### Search among crystals that contain molybdenum for a target Fermi velocity

Which of 11 crystals that contain molybdenum has a Fermi velocity of 3.6 ×10⁵ m/s, within 0.1 ×10⁵ m/s? The Fermi velocity is calculated for one candidate at a time, with PBEsol+SOC in VASP.

Values of the mean nearest-neighbour distance from earlier calculations are given below for all candidates.

| candidate | structure | mean nearest-neighbour distance (Å) |
|---|---|---|
| Mo2AsN | P-6m2 | 2.2806 |
| HfMoN2 | P-3m1 | 2.2059 |
| TiMoN2 | P-3m1 | 2.1280 |
| ZrMoN2 | P-3m1 | 2.2068 |
| VMo3 | Fm-3m | 2.6727 |
| Mo2SbAs | P-6m2 | 2.5827 |
| Mo2BAs | P-6m2 | 2.3391 |
| VMo | CsCl type | 2.6304 |
| NbMo3 | Fm-3m | 2.7409 |
| Mo2AsP | P-6m2 | 2.4630 |
| TiMo3 | Fm-3m | 2.7032 |

A trend known from earlier results for crystals that contain molybdenum was used: a larger mean nearest-neighbour distance mostly goes with a higher Fermi velocity.

For the first candidate, Mo2AsP, a value of 5.7 ×10⁵ m/s is found. A crystal with a smaller mean nearest-neighbour distance is required, as the last value is too high. HfMoN2, whose mean nearest-neighbour distance is 2.2059 Å, yields 3.8 ×10⁵ m/s. With the result too high, TiMoN2 is taken next, as its mean nearest-neighbour distance of 2.1280 Å is smaller. It gives 3.6 ×10⁵ m/s. The target 3.6 ×10⁵ m/s is thereby met, so this crystal was taken as the one looked for.